Searching crystals that contain silicon for a target effective electron mass

We want a crystal with an effective electron mass of 0.316 mₑ, give or take 0.020 mₑ, from a set of 13 crystals that contain silicon. Each candidate gets its own GLLB-SC calculation in GPAW. All structures had been relaxed with r2SCAN before these calculations. From earlier calculations, we already know the minimum direct gap of every candidate. The table lists them.

```
candidate          minimum direct gap (eV)
ZnCdSi2O6 (R3)                       5.364
SrSi6N8 (Imm2)                       5.967
Si5Ge7N16 (P1)                       5.219
Zr3Si3N8 (P-6)                       4.052
ZrSi2GeO8 (C2/m)                     5.883
Si9Pb (I-4)                          1.465
ZrSiC2 (R3m)                         2.083
Si5SnC6 (C2)                         2.647
SiO2 (Fd-3m)                        10.159
HfSi4GeN8 (Pm)                       5.018
SiC (zinc blende)                    5.610
Si3GeO8 (C2/m)                       6.553
Si2SnO6 (C222)                       6.468
```

For crystals that contain silicon, the minimum direct gap and the effective electron mass have mostly risen together in earlier results. So we pick candidates with that in mind.

We start with Si9Pb and get 0.271 mₑ. The result is too low. We move to Si5SnC6, whose minimum direct gap is larger at 2.647 eV, and get 0.308 mₑ. This is the one. No further candidates are needed.